The question is at which biaxial strain in the (001) plane the mean nearest-neighbour distance of AlGaCu2O4 (C2/m) reaches 1.889 Å, within 0.001 Å. Calculations with PET-OMat-S in UPET 0.3.1 answer it. The permitted settings are -1.5, -1, -0.5 and 0 %. Runs at other settings are not possible.

Starting at -1 % gives a value of 1.883 Å. The value so far is too low. It is known that stretching a crystal usually moves its atoms apart. The next setting is chosen on the side this points to. That setting is -0.5 %. It gives 1.889 Å. The result matches the target of 1.889 Å within the tolerance. The search stops after two runs.